For SiGe2Pb (Pmm2), the shear strain between [100] and [001] is varied until the mean nearest-neighbour distance reaches 2.504 Å within 0.001 Å. All runs use PBEsol in VASP. Calculations can be performed at 0, +2.25, +4.5 and +6.75 % only.

The first run, at 0 %, gives 2.514 Å.

With the first run at an end of the range and its value too high, only one direction is left to explore. The workflow continues with +4.5 %: 2.504 Å. The target of 2.504 Å is met within the tolerance after two runs.